On the pressure required for a given mean nearest-neighbour distance of ZrPbN2 (P3m1)

To find the pressure at which ZrPbN2 (P3m1) has a mean nearest-neighbour distance of 2.1035 Å (within 0.0010 Å), I ran a series of LDA calculations in CP2K 2026.2. The available settings are limited to 0, 1.5, 3, 4.5 and 6 GPa, so the answer has to be taken from among these.

At 0 GPa, the calculation gives 2.1103 Å.

At this point the result is too high. It is known that pressure usually brings the atoms closer together, so the search moves to 1.5 GPa. This gives 2.1039 Å.

That is close enough to the target of 2.1035 Å, and the search concludes after two runs.